Matching a target density within a set of crystals that contain silicon

The task is to find, among 12 crystals that contain silicon, a crystal whose density is 10.32 g/cm³ within 0.30 g/cm³. We use PBEsol in VASP and calculate one candidate after the other.

Before starting, here is the mean atomic mass of every candidate:

\begin{tabular}{lrr}
\hline
candidate & structure & mean atomic mass (u) \\
\hline
Si3GeC2 & Cmc2\_1 & 30 \\
Cd2Au3Pd2Si3 & P2/m & 111 \\
Si3Ge4Pb & P3m1 & 73 \\
SiC7 & P-43m & 14 \\
VSiGe & I4mm & 51 \\
Si7Sn5 & Cm & 66 \\
Si5Ge6Sn3 & R3m & 67 \\
TaSiGe & F222 & 94 \\
CoNi2RuSi8 & Cm & 42 \\
Nb2SiS & Imm2 & 61 \\
ZrNb2PdSi4 & Pm & 62 \\
ZrHfSi4N6 & P3m1 & 39 \\
\hline
\end{tabular}

Among crystals that contain silicon, earlier results show the density mostly rising with the mean atomic mass: a higher mean atomic mass usually means a higher density. This guides the search.

Starting with Si3Ge4Pb, we get a density of 5.16 g/cm³. The value is too low, so we choose Cd2Au3Pd2Si3, which has a higher mean atomic mass of 111 u. The calculation gives 10.78 g/cm³. Too high. Next is TaSiGe, whose mean atomic mass is lower, at 94 u. Its result is 10.29 g/cm³. That meets the target of 10.32 g/cm³ within the tolerance, so this is the crystal we wanted.